Goal: find the biaxial strain in the (010) plane that gives Si3Ge2SnC2 (Pm) a strain normal to the plane of 1.055 %, to within 0.100 %. Each run is a GFN1-xTB calculation in tblite 0.8.0. We can only run the calculations at -1.6, -0.8, +0.8 and +1.6 %.

The first run, at -0.8 %, gives 0.540 %. So far the result is too low. We know that a crystal that is stretched in a plane usually gets thinner across it. This points to -1.6 %, which gives 1.117 %. The result meets the tolerance. We stop here. Exactly 1.055 % would need about -1.514 %, by interpolation between runs.